Calculations with PBEsol in VASP are used to track down the biaxial strain in the (001) plane at which the volume per atom of AlCd2AgS4 (Pmn2_1) comes to 22.98 Å³, allowing a margin of 0.04 Å³. Runs are available at 0, +1, +2 and +3 % and at no other settings.

The search begins at 0 %, where the result is 22.71 Å³.
So far the result is too low. Physics offers a guide here: stretching a crystal usually gives it more volume. Following that hint, the next run uses +1 % and yields 22.96 Å³.
This settles the question: at +1 % the value comes to 22.96 Å³, within range of 22.98 Å³, and it took two runs to get there.